We seek the thickness of a film with (110) faces at which CsCl (CsCl type) has a minimum direct gap of 4.44 eV, to within 0.01 eV. The minimum direct gap is calculated with PBE using GPAW. The crystal structures were relaxed beforehand with LDA. Consider only 8.4, 11.2, 14 and 16.8 Å, since runs at any other setting are not possible here.

The first run, at 11.2 Å, gives 4.53 eV. The value is above the target, and a single point gives no direction. We therefore try 16.8 Å, which gives 4.57 eV.

The value moved away from the target, so we turn to 8.4 Å on the other side. The result is 4.44 eV. The value is accepted. In total, three runs were made.

The complete sequence of runs is summarized below.

| thickness (Å) | minimum direct gap (eV) |
|---|---|
| 11.2 | 4.53 |
| 16.8 | 4.57 |
| 8.4 | 4.44 |